### Pressure and the lattice parameter a of NiAs (NiAs type)

Goal: find the pressure at which the lattice parameter a of NiAs (NiAs type) reaches 3.606 Å, within 0.003 Å. Calculations with PBEsol in Quantum ESPRESSO are used to answer this. We can run at 0, 2, 4 and 8 GPa, with nothing in between.

Starting point 4 GPa yields 3.577 Å. With the value too low and the fact that pressure usually shortens the lattice parameters, 0 GPa is the next setting to run. It yields 3.607 Å. This meets the tolerance. Search finished. Exactly 3.606 Å would correspond to about 0.13 GPa, interpolated between runs.